## ZrMoP (P-62m): finding the biaxial strain in the (0001) plane that gives the wanted in-plane stress

I wanted the biaxial strain in the (0001) plane at which ZrMoP (P-62m) has an in-plane stress of -3.59 GPa, to within 0.70 GPa. To find it, I ran PBEsol in Quantum ESPRESSO. Runs are possible at -1.6, -0.8, +0.8 and +1.6 % and at no other settings.

At +0.8 % the result is 3.23 GPa.

The result so far is too high. Since more stretching needs more tensile stress, I moved to -0.8 %, which gives -3.35 GPa.

That is within the tolerance, so the search ends here.